We determine the pressure at which Si3Ge2PbC2 (P3m1) attains a mean nearest-neighbour distance of 2.127 Å to within 0.001 Å, using GFN1-xTB in tblite. No setting other than 0, 2, 4 and 6 GPa can be sampled.

The search begins at 0 GPa, with a result of 2.152 Å. The value obtained so far is too high. It is known that pressure usually brings the atoms closer together, so the search moves to 2 GPa and obtains 2.143 Å. The last two results, joined by a straight line, meet the target at roughly 5.6 GPa. At 6 GPa, the nearest setting, the calculation yields 2.127 Å. This value falls inside the tolerance, which concludes the search.